This search concerned the pressure needed for TiMoN2 (P6_3/mmc) to reach a lattice parameter a of 2.831 Å, within 0.002 Å. The lattice parameter a was calculated with PBEsol, using the unnamed code. Runs were possible at 0, 4, 8, 12 and 16 GPa and at no intermediate or further settings.

A first run was made at 4 GPa and gave 2.820 Å.
Because pressure usually shortens the lattice parameters, and the value obtained so far was too low, the appropriate next setting was 0 GPa. It gave 2.832 Å.
The result lay within the tolerance of the target, so the search for 2.831 Å was complete after two runs.